The aim is to find the thickness of a film with (100) faces at which the minimum direct gap of ZnHgSe2 (Pna2_1) reaches 1.472 eV, within 0.040 eV. Calculations with PBEsol in GPAW are used. Only the settings 3.6, 7.2, 10.7 and 14.3 Å are accessible to the calculations.

The first run, at 10.7 Å, gives 0.882 eV. Since the value is too low and one point gives no direction, 3.6 Å is tried next, giving 1.467 eV. This is within tolerance of the target, 1.472 eV, and the search ends after two runs.